Which of 13 crystals that contain zinc has a band gap of 3.25 eV, within 0.10 eV? We calculate the band gap for one candidate at a time, with TASK in GPAW. Before these calculations, all structures had been relaxed with r2SCAN.

For each candidate we already know the mean atomic mass:

| candidate | mean atomic mass (u) |
|---|---|
| MgZnO2 (Pmmn) | 30.4 |
| CdZnS2 (P-4m2) | 60.5 |
| ZnBeSe2 (Pmn2_1) | 58.1 |
| Mg3ZnGe2O8 (R-3m) | 29.4 |
| ZnSe (zinc blende) | 72.2 |
| MgZn3SeS3 (Pm) | 49.4 |
| Mg4ZnSe2S3 (Imm2) | 41.7 |
| ZnGeAs2 (I-42d) | 72.0 |
| MgZnSe2 (P3m1) | 61.9 |
| Zn3CdS4 (Pmm2) | 54.6 |
| ZnCu2GeSe4 (I-42m) | 72.6 |
| Mg3ZnSn2O8 (R-3m) | 36.0 |
| Zn2CdTeSe2 (P3m1) | 88.1 |

The mean atomic mass helps us here. In earlier results for crystals that contain zinc, crystals with a higher mean atomic mass mostly had a smaller band gap.

1. Our first choice is ZnSe. The calculated band gap is 2.85 eV.
2. The value is below the target. Next comes MgZnSe2, whose mean atomic mass is lower at 61.9 u. The result is 3.30 eV.

This crystal meets the target of 3.25 eV. The search ends after two runs.